The aim is to find the biaxial strain in the (001) plane at which NbWAsP3 (Cm) attains a volume per atom of 15.334 Å³ (tolerance 0.030 Å³). Calculations with PET-OMAD-S in UPET are used to answer this. Results can be obtained at -1.2, 0, +1.2 and +2.4 %. Intermediate or additional settings are not available.

A first calculation is made at 0 %, with the result 15.550 Å³. At this stage the result is too high. It is known that stretching a crystal usually gives it more volume. The search therefore moves to −1.2 %, where the value is 15.318 Å³. This lies within the tolerance, and the search ends here. An interpolation between the runs places the exact value of 15.334 Å³ at approximately −1.12 %.